Search over strain along [001] under uniaxial stress for the wanted uniaxial stress of YAlGaN3 (Cm)

The question for YAlGaN3 (Cm) is at which strain along [001] under uniaxial stress its uniaxial stress reaches 1.7 GPa, within 0.3 GPa. We are answering it with PET-MAD-S 1.6+D3(BJ) calculations in UPET 0.3.1. Runs are only possible at -1.5, -0.75, +0.75 and +1.5 %.

First up is the run at +1.5 %, which gives 3.2 GPa.

Our current value is too high, and more stretching needs more tensile stress. That tells us which side to search, so the next setting was -0.75 %, giving -1.5 GPa.

The linear estimate from the two most recent runs is about +0.78 %, so we went to the nearest available setting, +0.75 %. That gives 1.6 GPa.

We are now within the tolerance of the target, so no further runs are needed. In total the search took three runs.